# Matching a required minimum direct gap within films that contain nitrogen

Among 11 films that contain nitrogen, one with a minimum direct gap of 0.663 eV (tolerance 0.090 eV) is sought. The minimum direct gap is calculated candidate by candidate using r2SCAN in VASP. For reference, the table below lists the mean nearest-neighbour distance of every candidate from previous calculations.

```
candidate       crystal structure    film  mean nearest-neighbour distance (Å)
TaNO(001)                    C2/m  19.2 Å                               1.9391
NaTaN2(11-20)                R-3m   9.3 Å                               2.0824
GaAlN2(010)                    Cm   6.3 Å                               1.8381
GaBN2(11-20)                 P3m1   4.3 Å                               1.5831
MgSiN2(11-20)                R-3m   8.5 Å                               1.8390
Na3PN2O6(010)                Imm2  15.7 Å                               1.6033
ScBN2(11-20)                 P3m1   9.1 Å                               1.6034
YScN2(010)                   C2/m  14.9 Å                               2.2292
Sr4MgZnN4(100)               Cmmm  10.8 Å                               2.1647
AlGaIn4N6(010)                 Cm   5.1 Å                               1.9823
Sc5InN6(100)                 C2/m  14.3 Å                               2.1684
```

Candidates are picked using a trend seen in earlier results for films that contain nitrogen, where a larger mean nearest-neighbour distance mostly goes with a smaller minimum direct gap.

The first calculation, for TaNO(001), gives a minimum direct gap of 2.237 eV. The value is above the target. The next candidate has a larger mean nearest-neighbour distance: YScN2(010), at 2.2292 Å, which gives 0.679 eV. This crystal is therefore the one that was looked for, and no further candidates need checking.